At which share of S replaced by Se does SnS (Cmc2_1) reach a band gap of 1.131 eV, within 0.020 eV? This is answered with HSE06 calculations in VASP 6.6.1. All crystal structures had previously been relaxed using r2SCAN+rVV10. Only the settings 0, 25, 62.5, 87.5 and 100 % are available for calculation.

Starting at 87.5 %, the result is 1.002 eV. This is below the target. Since one run gives no direction, a second is made at 25 %. The result is 1.282 eV. A linear estimate from the last two runs places the target near 59 %. The run at 62.5 %, the nearest available setting, gives 1.118 eV. This result matches the target of 1.131 eV within the tolerance. The search ends here, after three runs.